Which of the 10 crystals of three elements has a formation energy of −0.47 eV/atom? A result within 0.06 eV/atom is accepted, and the formation energy is obtained for each candidate separately from r2SCAN+rVV10 calculations in VASP. For each candidate, the volume per atom has been calculated previously. These values are collected in the table.

| candidate | structure | volume per atom (Å³) |
|---|---|---|
| Ga6AsN5 | R32 | 15.12 |
| WMo3Te8 | Imm2 | 25.79 |
| W3MoO8 | P-6m2 | 11.36 |
| Ga2Fe2Se5 | P-3m1 | 21.88 |
| GeSnO2 | I4mm | 15.43 |
| As2Te2Se | R-3m | 26.72 |
| Mo3SnTe8 | P-6m2 | 27.02 |
| TiMo3Se8 | Imm2 | 21.00 |
| BaSn3O4 | Cm | 18.06 |
| Rb2PtC2 | P-3m1 | 25.75 |

Earlier results for crystals of three elements show a tendency for a larger volume per atom to go with a higher formation energy, and this tendency guides the search. A first calculation is made for TiMo3Se8, giving −0.82 eV/atom. The value lies below the target. A candidate with a larger volume per atom is therefore needed, and Ga2Fe2Se5, with 21.88 Å³, is calculated, giving −0.44 eV/atom. This crystal is therefore the one sought, and the search is ended.